### In search of the right biaxial strain in the (001) plane: the band gap of AuI (P4_2/ncm)

Calculations with SCAN, performed in VASP, are used to locate the biaxial strain in the (001) plane at which AuI (P4_2/ncm) has a band gap of 1.527 eV, within 0.020 eV. All structures entered the calculations already relaxed, the relaxation having been done with PBE+D3(BJ). Calculations are available only at the following settings: 0, +1.5, +3 and +4.5 %.

At 0 %, the starting point, the calculation returns 1.377 eV. The search began at the very edge of the available settings, and that first result fell short. The next step was therefore +3 %, and it produced 1.655 eV. Drawing a straight line through the last two points places the target near +1.6 %. The run is made at +1.5 %, the nearest possible setting, and returns 1.516 eV. That is close enough to the target of 1.527 eV, so the search stops after three runs.